## Solution: choosing the pressure that gives NbAl6W (P4/mmm) its wanted maximum zone-centre phonon frequency without LO shift

For NbAl6W (P4/mmm), find the pressure at which the maximum zone-centre phonon frequency without LO shift comes to 368 cm⁻¹ within 3 cm⁻¹. Each run is a calculation with PET-OMat-S in UPET. Runs can be done only at 0, 4, 8, 12 and 16 GPa.

Starting at 12 GPa, the result is 418 cm⁻¹. Too high so far. A second run at 8 GPa, needed to see the direction, gives 401 cm⁻¹. The straight line through the last two points meets the target near 0.2 GPa. Next, then, is 0 GPa, with 367 cm⁻¹. Here the result meets the target of 368 cm⁻¹ within the tolerance, and the search is finished.

For reference, here are all the runs in the sequence in which they were made.

| pressure (GPa) | max. phonon at Γ, no LO shift (cm⁻¹) |
|---|---|
| 12 | 418 |
| 8 | 401 |
| 0 | 367 |